At what thickness of a film with (100) faces does the mean nearest-neighbour distance of Y2Sc3N5 (C2/m) come to 2.2051 Å, within 0.0060 Å? I answered this with PBEsol calculations in VASP 6.6.1. In practice, runs were possible at the following settings and no others: 4.7, 9.5, 14.2 and 19 Å.

Starting at 14.2 Å gives a value of 2.1849 Å. This is too low, and one run does not show which way to go, so a second run was made at 9.5 Å. It gives 2.1370 Å. The change was in the wrong direction, so the next setting was 19 Å, on the other side. The result is 2.2031 Å. Since this is within the tolerance, the search stopped at this point, having taken three runs.